The question is at which biaxial strain in the (100) plane the band gap of GaInCu2O4 (Pnnm) reaches 0.354 eV, within 0.010 eV. It is answered by calculations with PBE in VASP. At settings other than -1, 0, +1 and +2 %, no runs could be done.

At -1 %, the first calculation yields 0.502 eV. The value from the first run is too high, and that run used the extreme setting. Accordingly, the search continues on the one remaining side with +1 %, which gives 0.354 eV. With this value the tolerance is met, and the search is complete.